## The volume per atom of Pt2Ge3 (Pnma) as a function of strain along [001] under uniaxial stress

The aim here is to find the strain along [001] under uniaxial stress that gives Pt2Ge3 (Pnma) a volume per atom of 17.71 Å³, within 0.01 Å³. I ran the calculations with r2SCAN in VASP 6.6.1. The settings are limited to 0, +0.8, +1.6 and +2.4 %, so any run has to use one of them.

I began with a run at 0 % and got 17.62 Å³. The value so far is too low. Since stretching a crystal usually gives it more volume, I moved to +0.8 %, which gave 17.65 Å³.

Following a straight line through the last two runs leads to about +2.40 %. The nearest available setting, +2.4 %, gave 17.71 Å³. Since this lies within the tolerance, no further runs were needed. The search took three runs in total.